Sought: the isotropic strain at which the width of the top valence band of MgTe (zinc blende) reaches 1.60 eV, within 0.01 eV. This is answered by calculations with PBEsol in the unnamed plane-wave code. Runs can be performed at the following settings only: -1.5, 0, +1.5 and +2 %.

At 0 %, the first result is 1.49 eV. This is too low. With one run, the direction is not yet known, so a second run is made at +2 %, giving 1.36 eV.

The last two runs, joined by a straight line, point to about -1.69 %. At -1.5 %, the nearest available, 1.59 eV is obtained. With this, the target of 1.60 eV is matched within the tolerance. The search ends here.

All runs described above are listed below in the order in which they were made.

```
strain (%),top valence band width (eV)
0,1.49
2,1.36
-1.5,1.59
```